At what biaxial strain in the (001) plane does the in-plane stress of In3Ag5Sb4 (Pmm2) come to -0.58 GPa? A result within 0.10 GPa is accepted, and each run is made with PBEsol in VASP 6.6.1. Calculations can be carried out at the following settings only: -1.6, -0.8, +0.8 and +1.6 %.

A first run is made at -1.6 %, and a value of -1.21 GPa is obtained.

It is known that more stretching needs more tensile stress. With the current value too low, the setting is therefore moved to -0.8 %, and -0.63 GPa is obtained.

Since this lies within the tolerance, no further run is needed.